The aim of this experiment is to find the pressure at which NbB2 (P6/mmm) has a density of 7.06 g/cm³, with a tolerance of 0.01 g/cm³. The runs use PBEsol in the unnamed plane-wave code. The possible settings for a run are limited to 0, 2, 4 and 6 GPa, so the answer has to be found among these values.

The first run, at 2 GPa, gives 7.01 g/cm³. So far the result is too low. It is known that pressure raises the density. The search therefore continues with 4 GPa, and the calculation returns 7.06 g/cm³. The deviation from the target is now within the tolerance. The search therefore ends after two runs.